A target density of states near the Fermi level among crystals that contain tantalum

Out of 15 crystals that contain tantalum, one is sought whose density of states near the Fermi level equals 0.774 states/eV per atom within 0.030 states/eV per atom. The density of states near the Fermi level is computed candidate by candidate with PW91 in GPAW 26.7.0. The geometries used here come from an earlier relaxation with PBEsol.

The table below lists the candidates together with their mean atomic mass, which is already known.

\begin{tabular}{lrr}
\hline
candidate & structure & mean atomic mass (u) \\
\hline
Ti2TaC2N & P-3m1 & 52.45 \\
BaSrTa2O6 & Fm-3m & 68.28 \\
TaCo4Ir2W & Amm2 & 123.12 \\
Ta2NbN3 & P-62m & 82.80 \\
TaRu2W & Pmmm & 141.73 \\
TaSO & Cmmm & 76.34 \\
Li2TaNbS6 & R-3 & 48.01 \\
TaWMo2P4 & P3m1 & 85.07 \\
TaC & P-62m & 96.48 \\
Ca3TaAs2C & P-6m2 & 66.15 \\
TaVC2 & P4/mmm & 63.98 \\
TaSiC2 & R3m & 58.26 \\
TaCr2MoN4 & Pmm2 & 54.62 \\
SrCaTaFeO6 & F-43m & 46.05 \\
TiTaAl4 & Amm2 & 56.12 \\
\hline
\end{tabular}

For crystals that contain tantalum, those with a higher mean atomic mass have mostly shown a higher density of states near the Fermi level in earlier results. The choice of the next candidate follows this pattern.

1. The calculation begins with SrCaTaFeO6 and yields 0.234 states/eV per atom.
2. This result is too low. A crystal with a higher mean atomic mass is taken next. This is TaC, with a mean atomic mass of 96.48 u, and it gives 0.590 states/eV per atom.
3. Fitting a straight line through the last two results points to a mean atomic mass of about 122.54 u. TaCo4Ir2W is the closest candidate left, at 123.12 u, and gives 0.756 states/eV per atom.

With this result the sought crystal is found. The search is complete.